The question for Ga2B3P5 (Imm2) is at which strain along [001] under uniaxial stress its band gap reaches 0.374 eV, within 0.002 eV. We answer it with PBEsol calculations in ABINIT. The available settings are -2.4, -1.2, 0 and +1.2 %, and any answer must come from this list.

The search begins at 0 %, with a result of 0.280 eV. This is too low. A single run says nothing about which way the value moves, so we tried −2.4 % as well and got 0.375 eV. With 0.375 eV at −2.4 %, the target is reached, and the search is complete after two runs. Between the runs, an interpolation suggests that 0.374 eV would be hit at about −2.37 %.